At which biaxial strain in the (11-20) plane does the mean nearest-neighbour distance of Co5Pd (P-6m2) come to 2.450 Å, within 0.003 Å? The following runs with PBE in VASP settle this. Only the settings -2.4, -1.2, 0, +1.2 and +2.4 % can be used for runs.

A first run at 0 % yields 2.471 Å. The next run uses -2.4 %. It was chosen because the value so far is too high and because stretching a crystal usually moves its atoms apart. The result is 2.433 Å.

Drawing a straight line through the last two results, we expect the target near -1.3 %. We run the closest available setting, -1.2 %, and get 2.451 Å. This meets the target within the tolerance, and the search is complete after three runs.